Finding a suitable transverse speed of sound among crystals with the cubic perovskite structure

The task is to find which of 12 crystals with the cubic perovskite structure has a transverse speed of sound of 4.19 km/s, within 0.10 km/s. We shall calculate the transverse speed of sound with LDA in GPAW 26.7.0, taking one candidate after another.

The following table gives the mean atomic mass of each candidate. These values are already known.

| candidate | mean atomic mass (u) |
|---|---|
| CaTlCl3 | 70.2 |
| SrTiO3 | 36.7 |
| HfSnO3 | 69.0 |
| BaTiO3 | 46.6 |
| CaTiO3 | 27.2 |
| CsSbO3 | 60.5 |
| CaGeO3 | 32.1 |
| RbPbI3 | 134.7 |
| RbNiF3 | 40.2 |
| BaGeO3 | 51.6 |
| CsCaCl3 | 55.9 |
| RbCaCl3 | 46.4 |

A helpful pattern from earlier results on crystals with the cubic perovskite structure is that a higher mean atomic mass usually comes with a lower transverse speed of sound. We follow it when choosing.

1. Our first calculation is for CaTiO3, and it gives 5.35 km/s.
2. Too high. Following the rule of thumb, we move to a higher mean atomic mass and try BaGeO3 (51.6 u), which gives 4.23 km/s.

That is within the tolerance. BaGeO3 has the required value, 4.23 km/s, found in two runs.